Using r2SCAN in GPAW, we go through 12 crystals with the Heusler structure that contain gold one by one, looking for a lattice parameter a of 6.322 Å within 0.030 Å.

The table below lists the mean atomic mass of each candidate, which is already known.

| candidate | mean atomic mass (u) |
|---|---|
| MnAu2Sn | 142 |
| LiGa2Au | 86 |
| ScGa2Au | 95 |
| ScAuHg2 | 161 |
| CuAu2Sn | 144 |
| LuInAu2 | 171 |
| CdAg2Au | 131 |
| Ni2AuSi | 86 |
| ScAg2Au | 114 |
| ScAlAu2 | 116 |
| CaInAu2 | 137 |
| RbKAu2 | 130 |

To pick the next candidate, it helps that in earlier results for crystals with the Heusler structure that contain gold, those with a higher mean atomic mass mostly had a larger lattice parameter a. Our first calculation is for MnAu2Sn and gives 6.695 Å. The result is too high, so the next mean atomic mass should be lower. ScAg2Au has 114 u. It gives 6.621 Å. Being too high, this points towards a lower mean atomic mass. The candidate ScGa2Au, with a mean atomic mass of 95 u, gives 6.533 Å. The value lies above the target, and LiGa2Au, whose mean atomic mass of 86 u is lower, is tried next. The result is 6.327 Å. So this is the one, and no further candidates need checking.